At which share of Te replaced by Se does the volume per atom of HgTe (zinc blende) reach 33.9 Å³, within 0.3 Å³? Calculations with RPBE in SIESTA answer this. Calculations are available only at 0, 25, 50, 75 and 100 %.

The first result, at 0 %, is 36.7 Å³. At the first setting, which lies at one end of those available, the value is too high. It follows that the next candidate is 25 %. This run gives 35.3 Å³.

A linear estimate from the last two runs puts the target near 50 %. The closest available setting is 50 %, which gives 33.8 Å³. The search therefore ends, since the result is within the tolerance.

For reference, the runs are listed below in the order they were made.

| share replaced (%) | volume per atom (Å³) |
|---|---|
| 0 | 36.7 |
| 25 | 35.3 |
| 50 | 33.8 |